The question addressed here is what strain along [11-20] under uniaxial stress gives YHSe (P-6m2) a volume per atom of 16.089 Å³, allowing a deviation of 0.010 Å³. It is answered by calculations with PBEsol in GPAW. The available settings are limited to 0, +0.8, +1.6 and +2.4 %.

The first run, at 0 %, gives 15.938 Å³. So far the value is too low. It is known that stretching a crystal usually gives it more volume. The search therefore continues with +1.6 %, and the result is 16.092 Å³.

As this lies within the tolerance around the target value, 16.089 Å³, the search stops here after two runs. Between the runs, interpolation gives about +1.569 % as the setting for precisely 16.089 Å³.